**Determination of the pressure at which ZrPtGe (half-Heusler) attains a specified density**

This record addresses the following question: at which pressure does the density of ZrPtGe (half-Heusler) reach 11.05 g/cm³, within 0.04 g/cm³? The answer is determined by calculations with PET-OMAD-S in UPET 0.3.1. Calculations are available only at the following settings: 0, 3, 6 and 12 GPa.

The first run, at 6 GPa, gives 10.72 g/cm³.

As pressure raises the density, and the value obtained so far was too low, the search continued with 12 GPa. The result was 11.06 g/cm³.

As the result falls within the tolerance, the search is complete.